Finding a target maximum gap near the Fermi level among antimony-doped crystals

The task is to find, among 12 antimony-doped crystals, one with a maximum gap near the Fermi level of 2.029 eV, to within 0.070 eV. Each candidate is calculated separately with PBEsol in VASP.

Values of the distance to the site's neighbours for all candidates, known from earlier calculations, are given here.

```
candidate   crystal structure                             defect  mean distance to neighbours (Å)
LiInSi2O6                C2/c         Sb-doped, cell of 40 atoms                            1.973
MgZnSiO4                 Imma         Sb-doped, cell of 28 atoms                            2.176
BaSrTi2O6                 R3m         Sb-doped, cell of 30 atoms                            1.989
SiGeO4                 C222_1         Sb-doped, cell of 24 atoms                            1.983
SiGeSn2O8                  C2         Sb-doped, cell of 24 atoms                            1.997
Al5GaAs6                 Pmm2         Sb-doped, cell of 24 atoms                            2.604
W2MoSe2S4                   –  Sb-doped, sheet, cell of 27 atoms                            2.774
SrTiO3       cubic perovskite         Sb-doped, cell of 35 atoms                            1.966
CaLi2GeSO3                 Cm         Sb-doped, cell of 32 atoms                            1.973
SiC                  wurtzite         Sb-doped, cell of 36 atoms                            2.092
GeSnO4                   Cmmm         Sb-doped, cell of 24 atoms                            2.041
Si2SnN4                    Pm         Sb-doped, cell of 28 atoms                            2.038
```

Within antimony-doped crystals, the maximum gap near the Fermi level has mostly been smaller where the distance to the site's neighbours is larger, according to earlier results. This rule, limited to antimony-doped crystals, steers the choice of candidates. We begin with Sb-doped SiGeO4. Its maximum gap near the Fermi level comes out as 2.284 eV. Because this is too high, we try Sb-doped SiC, which has a larger distance to the site's neighbours (2.092 Å), and obtain 2.148 eV. A linear estimate through the last two results gives a distance to the site's neighbours of about 2.187 Å. Next is Sb-doped MgZnSiO4, with 2.176 Å, the closest among the remaining candidates. The result is 1.053 eV. The search stops here without a result. Applied to the results so far, the rule used in this search narrows the distance to the site's neighbours of the wanted crystal to the interval from 2.092 Å to 2.176 Å. No untried candidate lies in that interval. The closest computed value is 2.148 eV, which is that of Sb-doped SiC.